Which of the crystals that contain nickel has the wanted mean nearest-neighbour distance

The task is to find, among 13 crystals that contain nickel, one with a mean nearest-neighbour distance of 1.977 Å, to within 0.020 Å. Each candidate is calculated separately with PBEsol in Quantum ESPRESSO.

Each candidate's mean atomic mass is known from the start and appears in the following table.

| candidate | structure | mean atomic mass (u) |
|---|---|---|
| Nb4NiSi | P4/mcc | 76.4 |
| ZrInNi2 | P6_3/mmc | 80.9 |
| LaNi2Ge2 | I4/mmm | 80.3 |
| Co2Ni | Cm | 58.9 |
| La2Zn3Ni4Ge3 | P6/mmm | 77.2 |
| CoNiCu | C2/m | 60.4 |
| MnFeCo3Ni3 | P4mm | 58.0 |
| CoNi2Pd | P-6m2 | 70.7 |
| ZnNi | CsCl type | 62.0 |
| NiAuSe2 | Amm2 | 103.4 |
| Ni3Te4 | C2/m | 98.1 |
| Ni2PCl | P3m1 | 46.0 |
| Sc2NiSnO6 | P-6m2 | 36.3 |

Within crystals that contain nickel, the mean nearest-neighbour distance has mostly been larger where the mean atomic mass is higher, according to earlier results. This rule, limited to crystals that contain nickel, steers the choice of candidates.

The first candidate is Co2Ni, with a mean nearest-neighbour distance of 2.435 Å.

Because this is too high, we try Sc2NiSnO6, which has a lower mean atomic mass (36.3 u), and obtain 1.973 Å.

The search ends with this crystal, after two runs.